**Identification of a crystal with a prescribed maximum zone-centre phonon frequency without LO shift among crystals of space group P3m1 that contain germanium**

A maximum zone-centre phonon frequency without LO shift of 400.2 cm⁻¹, within 20.0 cm⁻¹, is sought among 11 crystals of space group P3m1 that contain germanium. For this purpose, the candidates are calculated individually with VASP 6.6.1 at the PBEsol level.

The candidates are listed below together with their volume per atom, taken from earlier calculations.

```
candidate	volume per atom (Å³)
GeSnSeS	23.9
Si3Ge	20.6
Ge2SnS3	20.7
VGe2B	14.7
Mg4SiGeO8	10.7
MgGeBiN	21.4
NbGe2B	16.6
Si3Ge5	21.6
TaGe2B	16.7
TaNbGe	17.7
SiGePbC	19.7
```

Candidates were chosen with reference to earlier results for crystals of space group P3m1 that contain germanium, which show that a larger volume per atom mostly goes with a lower maximum zone-centre phonon frequency without LO shift. For SiGePbC, the first candidate, the maximum zone-centre phonon frequency without LO shift is calculated to be 689.8 cm⁻¹. This result is too high, so a crystal with a larger volume per atom is taken next: GeSnSeS, with a volume per atom of 23.9 Å³. It gives 254.8 cm⁻¹. The straight line through the latest two results reaches the target near a volume per atom of 22.5 Å³. Si3Ge5, whose volume per atom of 21.6 Å³ is the closest of the remaining candidates, is calculated next and gives 473.8 cm⁻¹. A volume per atom between 21.6 Å³ and 23.9 Å³ is indicated by the search rule together with the results obtained so far. Since no untried candidate has a volume per atom within these bounds, no further calculations were carried out. The closest result, 473.8 cm⁻¹, was obtained for Si3Ge5.